Our aim is a density of 18.861 g/cm³ for AgAu2Pt3 (Amm2), within 0.200 g/cm³. The setting to vary is the share of Pt replaced by Pd, and each run is an EAM calculation in LAMMPS 22 Jul 2025. Runs can be done at 0, 33.3, 66.7 and 100 %, but not at any setting in between or beyond.

A first calculation at 33.3 % yields 17.444 g/cm³.
The value is below the target, but one run alone cannot tell us which way to move. A second run at 66.7 % gives 15.924 g/cm³.
A straight line through the last two runs reaches the target at about 2 %. The nearest available setting is 0 %, which gives 18.972 g/cm³.
That is close enough to the target of 18.861 g/cm³, so the search ends after three runs.